Calculations with LDA in SIESTA 5.4.2 were made one candidate at a time to find which of 11 films that contain cadmium had an electron affinity of 3.6 eV, with a tolerance of 0.1 eV. The atomic positions and cells had been relaxed with r2SCAN before the present calculations were made. The band gap of each candidate was known from earlier calculations and is listed in the following table.

| candidate | crystal structure | film | band gap (eV) |
|---|---|---|---|
| CdSb(010) | Pbca | 8.3 Å | 0.649 |
| ZnCdSeS(010) | Pmc2_1 | 14.1 Å | 1.395 |
| ZnCdTe2(11-20) | P3m1 | 11.0 Å | 1.598 |
| ZnCdO2(010) | Cm | 8.5 Å | 0.839 |
| MgZn2Cd3O6(10-10) | P31m | 5.1 Å | 1.389 |
| MgZn2Cd2Te5(11-20) | R3m | 6.7 Å | 1.850 |
| MgCd4Te4S(010) | Cm | 9.1 Å | 1.678 |
| CdHg2Te3(11-20) | P3m1 | 9.2 Å | 1.036 |
| Cd5Se2S3(100) | I-4m2 | 6.3 Å | 1.599 |
| Zn2CdHg3Se3S3(10-10) | P31m | 18.5 Å | 0.782 |
| Cd5HgS6(010) | Cm | 12.6 Å | 1.282 |

Among films that contain cadmium, a larger band gap had mostly gone with a smaller electron affinity in earlier results. The choice of candidates followed this trend.

1. The search began with Cd5HgS6(010), which gave 4.6 eV.
2. As the value was above the target, MgZn2Cd2Te5(11-20) was calculated next, having a larger band gap, 1.850 eV. It gave 3.6 eV.

It was thus the crystal that had been looked for, with a result matching the target of 3.6 eV.